This search looked for a crystal among 11 crystals that contain gallium with a density of 5.554 g/cm³, within 0.100 g/cm³. The density was computed one candidate at a time, with PBEsol in GPAW 26.7.0. The following table lists the candidates with their mean atomic mass, which did not need to be calculated.

| candidate | mean atomic mass (u) |
|---|---|
| NaGaSe2 (I-42d) | 63 |
| Ga3InAsP3 (Amm2) | 61 |
| GaIn2Te2Se (P3m1) | 106 |
| Ti3BeGa2 (P-3m1) | 49 |
| GaInCu2O4 (P-3m1) | 47 |
| AlGaBi2 (P-4m2) | 129 |
| AlGaTeSeS (Cc) | 67 |
| Al5Ga (C2/m) | 34 |
| Li2Ga4CuAgS8 (Amm2) | 45 |
| Al2Ga2BiAs3 (Fmm2) | 78 |
| GaIn4SbAs4 (Imm2) | 95 |

For crystals that contain gallium, earlier results had shown that a higher mean atomic mass mostly went with a higher density. The next candidate was chosen with this in mind. For the first candidate, Al5Ga, the density was 3.445 g/cm³. This was too low, so a crystal with a higher mean atomic mass was chosen next: Al2Ga2BiAs3, whose mean atomic mass was 78 u. It gave 5.222 g/cm³. The last two results, joined by a straight line, pointed to a mean atomic mass of about 86 u. The next candidate was therefore GaIn4SbAs4, with 95 u, and it gave 5.609 g/cm³. Since this was close enough to 5.554 g/cm³, this crystal was the one looked for and the search ended after three runs.